For BeSO4 (I-4), we seek the pressure at which the density comes to 3.044 g/cm³ within 0.040 g/cm³, using PBE calculations in VASP 6.6.1. Calculations are available only at 0, 4, 8, 12 and 16 GPa, so the answer must be chosen from these settings.

Starting at 8 GPa gives 2.851 g/cm³.
It is known that pressure raises the density. The present value is too low, so the search moves to 12 GPa and obtains 3.030 g/cm³.
This meets the target of 3.044 g/cm³ within the tolerance, and no further runs are needed.